Which biaxial strain in the (110) plane gives Hg4TeSeS2 (P-4m2) the wanted volume per atom

Problem: at which biaxial strain in the (110) plane does the volume per atom of Hg4TeSeS2 (P-4m2) reach 28.029 Å³, within 0.030 Å³? I answer this with Stillinger-Weber calculations in LAMMPS. For the calculations, I am limited to 0, +1.2, +2.4 and +3.6 %.

My first calculation is at 0 %, and the result is 27.788 Å³. +1.2 % is the next setting I try, because the value is too low and stretching a crystal usually gives it more volume. It yields 28.031 Å³.

With this I have met the target of 28.029 Å³ after two runs. Interpolation between the runs places exactly 28.029 Å³ near +1.19 %.